This section describes a search for the biaxial strain in the (001) plane at which the calculated density of Pt2Te2SeS (Pm) equals 9.44 g/cm³ within 0.02 g/cm³. All runs used rev-vdW-DF2 as implemented in Quantum ESPRESSO 7.5. Runs are available at -2, -1, 0, +1 and +2 % and at no other settings.

Starting at 0 %, we obtain 9.57 g/cm³.

Because stretching a crystal usually lowers its density, a result that is too high points towards +1 %. The calculation at that setting gives 9.45 g/cm³. As this falls within the tolerance, the search stops, having taken two runs in total.